We look for a crystal with a maximum zone-centre phonon frequency without LO shift of 736.34 cm⁻¹, within 10.00 cm⁻¹, among 12 crystals of space group P4mm. Each candidate is calculated separately with rev-vdW-DF2, using VASP 6.6.1. Earlier calculations provide the volume per atom for every candidate. These values are collected in the following table.

```
candidate  volume per atom (Å³)
MgTiSe3                  28.492
PbTiO3                   12.785
Al2TlAsC                 20.685
SnPbO2                   18.980
MgGeO3                   11.433
MgSnSe2                  27.321
CdPbO2                   17.837
LiSbO2                   14.612
PtGeO2                   13.945
Fe2SeS                   17.008
ZnSn3O4                  17.680
MgTiO3                   12.460
```

Among crystals of space group P4mm, a larger volume per atom has mostly gone together with a lower maximum zone-centre phonon frequency without LO shift in earlier results, and the search uses this as a guide. For LiSbO2, the first candidate, the result is 524.99 cm⁻¹. The result lies below the target, so the next choice is MgGeO3, with a smaller volume per atom of 11.433 Å³. This gives 741.28 cm⁻¹. The result falls within the tolerance, so this crystal is the one sought, found after two runs.